Among 12 crystals that contain zinc, the task is to find one with a shear modulus of 87.7 GPa, within 1.0 GPa. Candidates were run with MACE-MPA-0 in MACE 0.3.16, one by one. Earlier calculations give the following values of mean nearest-neighbour distance for the candidates.

\begin{tabular}{lrr}
\hline
candidate & structure & mean nearest-neighbour distance (Å) \\
\hline
Mg2ZnCd3O6 & Cm & 2.05 \\
Sr3ZnO & Pm-3m & 2.81 \\
Zn2NiAu & P4/mmm & 2.68 \\
Zn3SiGe2P6 & C2 & 2.34 \\
MgZnCd2O4 & P-4m2 & 2.06 \\
Mn2ZnCdTe4 & Pm & 2.75 \\
Zn2TeSe & R3m & 2.54 \\
Mg3ZnCd2O6 & Cm & 2.03 \\
CaZn5O6 & P31m & 2.02 \\
MgZn2HgSe2S2 & Ima2 & 2.45 \\
MgZnCd2Se4 & P222\_1 & 2.57 \\
ZrZn2SiO6 & R3 & 1.88 \\
\hline
\end{tabular}

Within crystals that contain zinc, the mean nearest-neighbour distance and the shear modulus have mostly moved in opposite directions in earlier results: a larger mean nearest-neighbour distance, a lower shear modulus. That helps decide where to look.

The first candidate is MgZnCd2Se4, whose shear modulus comes out at 16.6 GPa. Too low, so we looked for a smaller mean nearest-neighbour distance. The choice is ZrZn2SiO6, whose mean nearest-neighbour distance is 1.88 Å, and the result is 88.2 GPa. This crystal is the one we were looking for, so the search stops here.